Here we have 10 films that contain nitrogen, and we look for one with an ionisation energy of 6.407 eV, within 0.100 eV. The ionisation energy is calculated for one candidate at a time with HSE06 in VASP. Keep in mind that the structures were first relaxed with PBEsol, and only then were the values calculated with another method. From earlier calculations we already know the band gap of each candidate. Here they are:

```
candidate            crystal structure                    film  band gap (eV)
InAlN2(110)                      I-42d                  10.0 Å           2.14
MgSnN2(11-20)                      R3m                   3.4 Å           2.24
KLi3Mg4N4(101)                       –  12 Å, K at the surface           0.43
YAlN2(11-20)                      R-3m                   4.8 Å           1.22
YSc2InN4(100)                    I-4m2                  11.6 Å           1.97
SiGeN2O(001)                      P2_1                  19.2 Å           4.28
Li2SnN2(11-20)                   P-3m1                   8.1 Å           1.66
ScAlN2(11-20)                     P3m1                   6.7 Å           3.24
In20As3P15N2(11-20)                  –  10 Å, N at the surface           1.47
AlN(10-10)                    wurtzite                   8.1 Å           3.75
```

We can use a trend seen in earlier results for films that contain nitrogen. Those with a larger band gap mostly have a higher ionisation energy, which tells us where to look. We begin with ScAlN2(11-20), and the result is 5.061 eV. To bring the value up, we go to a crystal with a larger band gap: SiGeN2O(001), at 4.28 eV. This gives 7.432 eV. Following a straight line through the two latest results, we want a band gap near 3.83 eV. AlN(10-10), with 3.75 eV, is the closest one left. It gives 6.476 eV. AlN(10-10) meets the target with 6.476 eV, after three runs.